The in-plane stress of Si4GeC3 (P-43m) should come to -4.871 GPa, within 0.500 GPa. The question is which biaxial strain in the (001) plane achieves this. Runs with PBEsol in the unnamed plane-wave code are used to find out. Only -1.6, -0.8, +0.8 and +1.6 % can be used. Other settings are not available for runs.

The search starts at +1.6 %. The result is 4.513 GPa. So far the result is too high. Since more stretching needs more tensile stress, the search moves to -0.8 %. That run gives -2.398 GPa. A straight line through the last two runs reaches the target at about -1.66 %. The nearest available setting is -1.6 %. It gives -4.976 GPa. This lies within the tolerance. The search took three runs.